Among 9 crystals with the rock-salt structure, we look for one with a lattice parameter a of 4.6786 Å, within 0.0600 Å. The lattice parameter a is calculated with LDA using VASP, for one candidate after another.

We start from the mean atomic mass, which is known for all candidates. It is listed here:

```
candidate,mean atomic mass (u)
InP,72.9
PbSb,164.5
LaTe,133.3
ReSb,154.0
BP,20.9
IrP,111.6
GaP,50.3
AlCo,43.0
AlP,29.0
```

Earlier results for crystals with the rock-salt structure show that those with a higher mean atomic mass mostly have a larger lattice parameter a, and this guides the choice of candidates.

1. For the first candidate, PbSb, the lattice parameter a is 6.2066 Å.
2. This is too high, so a crystal with a lower mean atomic mass comes next: AlCo, with 43.0 u. It gives 4.6832 Å.

Since the result lies within the tolerance of the target, this is the crystal we were searching for.